Selecting a crystal from crystals of space group Pm that contain phosphorus by its bulk modulus

Which of 12 crystals of space group Pm that contain phosphorus has a bulk modulus of 70.63 GPa, within 1.00 GPa? The bulk modulus is calculated for one candidate at a time with PBE in VASP 6.6.1. Before the search begins, the formation energy of each candidate is taken from earlier calculations and listed in the table that follows.

```
candidate     formation energy (eV/atom)
AlIn3SbAs2P                       -0.239
Al2Ga3InP6                        -0.448
Al2GaInP2N2                       -0.375
Al2In2SbAs2P                      -0.290
In4SbAs2P                         -0.187
In4SbAsP2                         -0.163
AlInSbP                           -0.201
Al3GaSb2AsP                       -0.286
AlIn3As3P                         -0.296
In4As2PN                          -0.049
Al4AsP3                           -0.306
Al4As3P                           -0.248
```

The choice of candidates is guided by earlier results for crystals of space group Pm that contain phosphorus: there, a higher formation energy mostly comes with a lower bulk modulus.

Starting with Al4As3P, the calculated bulk modulus is 63.67 GPa. Since the value is too low, a candidate with a lower formation energy is chosen next. This is AlIn3As3P, whose formation energy is -0.296 eV/atom, and its result is 55.64 GPa. With AlIn3As3P, the result moved away from the target instead of toward it. The formation energy is a useful guide but not a complete one, and the search continues. Since the value is too low, a candidate with a lower formation energy is chosen next. This is Al2GaInP2N2, whose formation energy is -0.375 eV/atom, and its result is 104.74 GPa. The last two results, joined by a straight line, meet the target at a formation energy of about -0.320 eV/atom. Of the remaining crystals, Al4AsP3 (-0.306 eV/atom) is closest. It gives 70.19 GPa. The search is complete after four runs, because this crystal matches the target within the tolerance.